# How the band gap of ScZnInO4 (R3m) depends on biaxial strain in the (0001) plane

The target is a band gap of 1.579 eV for ScZnInO4 (R3m), within 0.007 eV. I varied the biaxial strain in the (0001) plane and calculated each setting with LDA in CP2K. The crystal structures had been relaxed beforehand with PBE, a different method from the one used here. The settings available to me are -1, 0, +1 and +2 %, and nothing in between.

At +2 %, the first result is 1.473 eV. Since the first run already used a setting at the end of the range, there was nowhere to go but back. Its value had been too low. I moved to 0 %. That run gives 1.583 eV. This is close enough to 1.579 eV. The search ends after two runs.